## Finding a crystal with a given maximum zone-centre phonon frequency without LO shift among crystals of four elements

There are 15 crystals of four elements to choose from. The aim is a maximum zone-centre phonon frequency without LO shift of 425 cm⁻¹, within 20 cm⁻¹. Candidates are calculated one after the other with PBEsol in GPAW.

The following table lists the bulk modulus of the candidates. Each value is taken from earlier calculations.

| candidate | structure | bulk modulus (GPa) |
|---|---|---|
| Ga2InSbAs2 | I-4m2 | 59 |
| In3AuP2Te2 | P-4m2 | 58 |
| HfMoN2F2 | P-4m2 | 235 |
| MgZnCd2O4 | P3m1 | 109 |
| AlGaInAs3 | Imm2 | 66 |
| Cd3HgTe3S | Pm | 45 |
| K2Mg2SbP | P4mm | 28 |
| ZnCdHgTe3 | Imm2 | 45 |
| CsKZnSe2 | P-4m2 | 28 |
| Zn2CdTe2Se | P3m1 | 50 |
| Na2Mg2SbP | P4mm | 34 |
| AgBi2S3Br | P2_1/m | 57 |
| SnPb2Te2S | P-3m1 | 50 |
| CsNaGeBr6 | F-43m | 14 |
| Ga2CdSnAs4 | I-42m | 62 |

Earlier results for crystals of four elements help here. In them, bulk modulus and maximum zone-centre phonon frequency without LO shift mostly increase together. The choice of candidate follows from this.

1. The first candidate is AgBi2S3Br. Its maximum zone-centre phonon frequency without LO shift comes out at 289 cm⁻¹.
2. The value lies below the target. So the next candidate should have a higher bulk modulus. We take MgZnCd2O4, whose bulk modulus is 109 GPa. The result is 593 cm⁻¹.
3. A linear estimate from the last two results points to a bulk modulus of about 80 GPa. The closest remaining candidate is AlGaInAs3, with 66 GPa. Its result is 359 cm⁻¹.

The guiding rule and the results so far point to a bulk modulus between 66 GPa and 109 GPa. Among the untried candidates, none falls in this interval. The search therefore ends here. Of all the results, AlGaInAs3's value of 359 cm⁻¹ came closest.